Adjustment of share of Ta replaced by V to reach a set density of states near the Fermi level for Ta5NbC3 (Cm)

This search determined the share of Ta replaced by V at which the density of states near the Fermi level of Ta5NbC3 (Cm) equalled 0.410 states/eV per atom within 0.004 states/eV per atom, using LDA in SIESTA 5.4.2. The crystal structures had been relaxed beforehand with r2SCAN. The runs were restricted to the following settings: 0, 5, 10 and 20 %.

The search began at 0 %, where the calculation gave 0.327 states/eV per atom. At the outermost setting, the first run had returned a value below the target. The search continued on the one remaining side with 10 %, which gave 0.367 states/eV per atom.

A linear estimate from the last two runs gave about 20.8 %, and the calculation was therefore made at 20 %, the nearest setting, yielding 0.410 states/eV per atom. This was within the tolerance, and the search ended.

Each of the runs described above appears in the table below, in the order in which it was made.

| share replaced (%) | DOS within 0.4 eV of the Fermi level (states/eV per atom) |
|---|---|
| 0 | 0.327 |
| 10 | 0.367 |
| 20 | 0.410 |